To determine at which shear strain between [001] and [110] the maximum zone-centre phonon frequency without LO shift of HfC (rock salt) comes to 419.78 cm⁻¹ (within 0.40 cm⁻¹), we performed a series of PET-MAD-S 1.6 calculations with UPET. Runs can be carried out only at 0, +1.12, +2.25 and +3.38 %, with no intermediate settings.

A first calculation at +1.12 % gives a value of 416.73 cm⁻¹. This is too low, and since a single run does not show which direction to take, a second run was made at +3.38 %, giving 420.57 cm⁻¹. With the target bracketed by the runs at +1.12 % and +3.38 %, the intermediate setting +2.25 % was tried next and yields 418.63 cm⁻¹. Although the target of 419.78 cm⁻¹ falls between the results for +2.25 % and +3.38 %, which are neighbours among the available settings, neither lies within the tolerance. We therefore report +3.38 % as the closest setting, with 420.57 cm⁻¹. A straight line through the two results crosses the target at about +2.9 %.